# Tuning the volume per atom of SrRuO3 (Imma) through the biaxial strain in the (010) plane

The question here is at which biaxial strain in the (010) plane the volume per atom of SrRuO3 (Imma) reaches 12.36 Å³, within 0.03 Å³, and we answer it with r2SCAN calculations in VASP. Now, runs can be done at -2, -1, 0, +1 and +2 %, but not at any other setting.

Our opening run at +2 % yields 12.54 Å³. The value so far is too high, and since stretching a crystal usually gives it more volume, the next setting to try is +1 %, which gives 12.36 Å³. That result is within the tolerance, and the search ends.